The search ran over 10 crystals of space group R-3m that contain tellurium, looking for a formation energy of -1.45 eV/atom within 0.07 eV/atom. Candidates were calculated one after another with PBEsol in Quantum ESPRESSO 7.5. The table below gave the mean nearest-neighbour distance for every candidate, taken from earlier calculations.

| candidate | mean nearest-neighbour distance (Å) |
|---|---|
| VAgTe2 | 2.8057 |
| Mg2TeSe | 2.8096 |
| KYTe2 | 3.1657 |
| Ca2TeSe | 3.0058 |
| Sr2TeSe | 3.1669 |
| CsLaTe2 | 3.3574 |
| Ge2Pb3Te5 | 3.0695 |
| Ge2TeSe | 2.8349 |
| HgGeTe2 | 2.9450 |
| Ge5Te3Se2 | 2.8699 |

We relied on a trend from earlier results for crystals of space group R-3m that contain tellurium: a larger mean nearest-neighbour distance mostly came with a lower formation energy. The first candidate was Ge2Pb3Te5, and its formation energy came out as -0.24 eV/atom. That was too high, so the next crystal had a larger mean nearest-neighbour distance. It was CsLaTe2, with 3.3574 Å, and it gave -1.46 eV/atom. That matched the target of -1.45 eV/atom, and the search ended after two runs.